## Pressure as a means of setting the volume per atom of Zn2Al2O5 (P6_3/mmc)

At which pressure does the volume per atom of Zn2Al2O5 (P6_3/mmc) attain 9.996 Å³, within a tolerance of 0.040 Å³? This question is addressed by PBEsol+D3(BJ) calculations in SIESTA. In the present work, only the settings 0, 4, 8 and 12 GPa were accessible to calculation.

The first run, at 0 GPa, gives 10.123 Å³. The value obtained so far is too high. Since pressure lowers the volume per atom, the next run used 8 GPa, which gave 9.731 Å³.

A straight line through the last two runs reaches the target at approximately 2.6 GPa. The nearest available setting, 4 GPa, gives 9.915 Å³. With the target of 9.996 Å³ falling between the results for 0 GPa and 4 GPa, and no further setting available between them, the search ends without a result inside the tolerance. The nearest value, 9.915 Å³, is obtained for 4 GPa. By linear interpolation, the target would correspond to approximately 2.4 GPa.